How the share of Nb replaced by Ta sets the lattice parameter c of LiNbO3 (R3c)

The task: find the share of Nb replaced by Ta at which LiNbO3 (R3c) has a lattice parameter c of 13.9745 Å, give or take 0.0090 Å. Calculations with SevenNet-l3i5+D3(BJ), run in SevenNet, will answer it. You cannot pick any value you like here. Runs are possible at 0, 25, 50, 75 and 100 %, and at no other settings.

Our first try is at 25 %, and it gives 13.9575 Å. The value is too low. To learn which way to move, we need a second point, so we run at 50 % and get 13.9138 Å. The last step went the wrong way, so the next run is on the other side, at 0 %. It gives 14.0013 Å. Since 0 % and 25 % are neighbouring settings and their results lie on opposite sides of 13.9745 Å, there is nothing in between to try, and neither result is within the tolerance. The best we can report is 25 %, with 13.9575 Å. Linear interpolation between the two gives about 15 % as the point where the target would be reached.